### How to pick, from crystals of space group C2 that contain germanium, a crystal with a chosen mean nearest-neighbour distance

The task is to pick, from 8 crystals of space group C2 that contain germanium, the one whose mean nearest-neighbour distance is 2.593 Å within 0.040 Å. We work through the candidates one by one, using LDA in GPAW.

Each candidate's mean atomic mass is known in advance and appears in the table.

\begin{tabular}{lr}
\hline
candidate & mean atomic mass (u) \\
\hline
ZrTiSi3Ge & 49 \\
SiGeO4 & 27 \\
Mg3BeGe4P8 & 39 \\
MgBe3Ge4P8 & 37 \\
SiGeSe2S2 & 54 \\
HfTiSi3Ge & 64 \\
Si8Ge2SnC & 42 \\
Si2GeO6 & 25 \\
\hline
\end{tabular}

Earlier results tell us something helpful about crystals of space group C2 that contain germanium: those with a higher mean atomic mass mostly have a larger mean nearest-neighbour distance. We let this guide the search.

We start with Mg3BeGe4P8. The calculation gives 2.308 Å.

The result is below the target. Following the rule of thumb, we move to a higher mean atomic mass and choose ZrTiSi3Ge (49 u), which gives 2.590 Å.

This crystal matches the target closely enough, and the search is complete.